Searching crystals of space group I-42d for a target cohesive energy

This search asks which of 10 crystals of space group I-42d has a cohesive energy of 4.427 eV/atom to within 0.040 eV/atom. Candidates are calculated one by one with AFQMC, using the unnamed code. We took the structures as relaxed with r2SCAN and did not relax them again.

Each candidate's mean atomic mass is available in advance, as listed below.

| candidate | mean atomic mass (u) |
|---|---|
| AgPN2 | 41.71 |
| LiBS2 | 20.47 |
| LiAlO2 | 16.48 |
| CuBS2 | 34.62 |
| SnS2 | 60.94 |
| CuPN2 | 30.63 |
| LiAlS2 | 24.51 |
| SnSe2 | 92.22 |
| NaPN2 | 20.49 |
| AgAsN2 | 52.70 |

Earlier results for crystals of space group I-42d show that those with a higher mean atomic mass mostly have a lower cohesive energy. This guides the choice of candidates.

The first candidate is SnS2, and its cohesive energy comes out as 3.577 eV/atom. Too low, so we pick a lower mean atomic mass. For CuPN2, with 30.63 u, we get 4.496 eV/atom. A linear estimate from the last two results places the target near a mean atomic mass of 32.91 u. The closest remaining candidate is CuBS2, with 34.62 u. It gives 4.421 eV/atom. The search ends here, since this crystal is the one sought.